The aim is to find which of 11 crystals of three elements has a formation energy of -3.7720 eV/atom to within 0.0800 eV/atom. Candidates are taken one at a time and calculated with r2SCAN in the unnamed code. From earlier calculations, the mean nearest-neighbour distance of each candidate is already known. The values are listed below.

```
candidate  structure  mean nearest-neighbour distance (Å)
ZrTi3N4         Cmmm                                 2.14
SrTiN2         P-6m2                                 2.28
V2Zn5In         C222                                 2.69
ZrHf3O8        P-43m                                 2.09
Zr2CN           Pmmn                                 2.30
Co3Ni3Pd         R3m                                 2.46
VCo2Si6        P-3m1                                 2.29
Zn3SeS2         Imm2                                 2.35
Ge2Sn3C         P3m1                                 2.43
CoNiGe2       Pmn2_1                                 2.32
YCuS2           Pnma                                 2.38
```

Earlier results for crystals of three elements show that those with a larger mean nearest-neighbour distance mostly also have a higher formation energy. We used this to guide the choice of candidates.

For Ge2Sn3C, the first candidate, the calculated formation energy is 0.4848 eV/atom.

Since the value is too high, the next choice is ZrTi3N4, with a smaller mean nearest-neighbour distance of 2.14 Å. Its result is -1.8996 eV/atom.

The result is above the target. We therefore pick ZrHf3O8, whose mean nearest-neighbour distance is smaller at 2.09 Å, and obtain -3.7312 eV/atom.

This is the crystal we were looking for, so the search ends here.